Tuning the volume per atom of Zn3Cd2Te4Se (R3m) through the strain along [1-100] under uniaxial stress

The aim of this part of the work was to locate the strain along [1-100] under uniaxial stress for which the volume per atom of Zn3Cd2Te4Se (R3m) equals 29.291 Å³ within a tolerance of 0.010 Å³. The calculations were carried out with Stillinger-Weber in LAMMPS 22 Jul 2025. Since runs are possible only at -2.4, -1.6, -0.8 and 0 %, the answer is restricted to these values.

We began at -2.4 %, where the calculation yields 29.000 Å³. It is known that stretching a crystal usually gives it more volume. As the current result was too low, this pointed to -0.8 % as the next setting, and the run there gave 29.194 Å³. Drawing a straight line through the last two points suggests that the target is reached at roughly 0.00 %. At the nearest available setting, 0 %, the calculation yields 29.293 Å³. This is close enough to the target of 29.291 Å³ to fall within the tolerance, which ended the search.